### Selecting from crystals that contain aluminium by elastic constant C33

We search among 9 crystals that contain aluminium for one with an elastic constant C33 of 323.7 GPa within 8.0 GPa, computing one candidate after the other with PET-OMAD-S in UPET 0.3.1.

We start from the mean nearest-neighbour distance of the candidates, which earlier calculations provide and the following table shows.

```
candidate,structure,mean nearest-neighbour distance (Å)
AlInBi2,P3m1,2.796
InAlN2,P3m1,1.980
Al2AsP,R-3m,2.543
Al2Ga3BN6,P3m1,1.825
TiNbAl4CuRu,P-4m2,2.689
AlBO3,R-3c,1.491
ScAl2N3,I-4m2,1.941
Al7Si,P4/mmm,2.807
SrAl2P2,P6_3/mmc,2.554
```

We let earlier results guide the choice: for crystals that contain aluminium, the elastic constant C33 is mostly lower where the mean nearest-neighbour distance is larger. The search begins with TiNbAl4CuRu and obtains 175.7 GPa. The value lies below the target, so the next candidate has a smaller mean nearest-neighbour distance: InAlN2 at 1.980 Å, giving 325.2 GPa. With this the target 323.7 GPa is reached, and this crystal is our answer. The search uses two runs.